## Reaching a chosen lattice parameter c in BaZrO3 (I4/mcm) by adjusting share of Ba replaced by Ca

Calculations with r2SCAN in VASP are used to determine the share of Ba replaced by Ca at which the lattice parameter c of BaZrO3 (I4/mcm) comes to 8.392 Å, within a tolerance of 0.008 Å. The settings available for the runs are limited to 0, 25, 50, 75 and 100 %.

Starting at 0 %, we obtain 8.415 Å. The first run already used a setting at one end of the available range, and its value came out too high. Only settings on one side of it are therefore left to try, so the search moves on to 25 %, which gives 8.413 Å. Since the value moved toward the target but fell short, we go on to 50 % and obtain 8.392 Å. The result is close enough to the target value of 8.392 Å to fall within the tolerance, and the search is complete after three runs.

For reference, every run discussed so far is collected in the following table, in the order in which it was carried out.

| share replaced (%) | c (Å) |
|---|---|
| 0 | 8.415 |
| 25 | 8.413 |
| 50 | 8.392 |